The aim is to identify, among 13 crystals of three elements, one with a density of 6.530 g/cm³ (within 0.300 g/cm³), calculating candidates one after another with PBEsol in the unnamed code. Already available for all candidates is the mean atomic mass, as listed here.

```json
[
  {"candidate": "Y4SO5 (P2_12_12)", "mean atomic mass (u)": 47},
  {"candidate": "Sc2AlC2 (I4/mmm)", "mean atomic mass (u)": 28},
  {"candidate": "Ti4CN2 (I-4m2)", "mean atomic mass (u)": 33},
  {"candidate": "Ta5NbC3 (Cm)", "mean atomic mass (u)": 115},
  {"candidate": "Al2Ga3Sb5 (Imm2)", "mean atomic mass (u)": 87},
  {"candidate": "AlIn3As4 (P-43m)", "mean atomic mass (u)": 84},
  {"candidate": "FeCoNi6 (Cmmm)", "mean atomic mass (u)": 58},
  {"candidate": "Li2MgP (Pnma)", "mean atomic mass (u)": 17},
  {"candidate": "Ni2SiGe (Pmc2_1)", "mean atomic mass (u)": 55},
  {"candidate": "Zn2AgAu (Heusler)", "mean atomic mass (u)": 109},
  {"candidate": "Ga3Bi2P (Imm2)", "mean atomic mass (u)": 110},
  {"candidate": "LiTaO3 (cubic perovskite)", "mean atomic mass (u)": 47},
  {"candidate": "Mg5CuO6 (Cm)", "mean atomic mass (u)": 23}
]
```

Among crystals of three elements, a higher mean atomic mass has mostly gone with a higher density in earlier results, and the choice of candidates follows this trend.

First in line is Zn2AgAu, yielding 11.908 g/cm³. The value lies above the target. The search therefore moves to Ni2SiGe, whose mean atomic mass of 55 u is lower, and obtains 7.269 g/cm³. Too high. A crystal with a lower mean atomic mass is chosen, LiTaO3 (47 u), and gives 6.462 g/cm³. Hence this crystal is the one being looked for, and no further candidates need to be examined.